Among 8 crystals of space group P-4m2 that contain phosphorus, one with a volume per atom of 20.36 Å³, within 0.30 Å³, was to be found. Candidates were calculated one at a time with PBEsol+D3 in SIESTA 5.4.2.

Known values of the mean atomic mass for all candidates are listed below.

```
candidate  mean atomic mass (u)
In2SbP                       96
AlBP2                        25
AlGa3P4                      45
Ga2AsP                       61
In2AsP                       84
In4SbAsP2                    90
Al2AsP                       40
Ga2SbP                       73
```

The candidates were chosen with the help of earlier results for crystals of space group P-4m2 that contain phosphorus, in which a higher mean atomic mass mostly goes together with a larger volume per atom.

First, In2AsP was calculated, with a result of 26.63 Å³.

To bring the result down, AlGa3P4 was taken next, as its mean atomic mass of 45 u is lower. It gave 20.23 Å³.

This agrees with the target of 20.36 Å³ within the tolerance, and the search was concluded with this crystal. In total, two runs were made.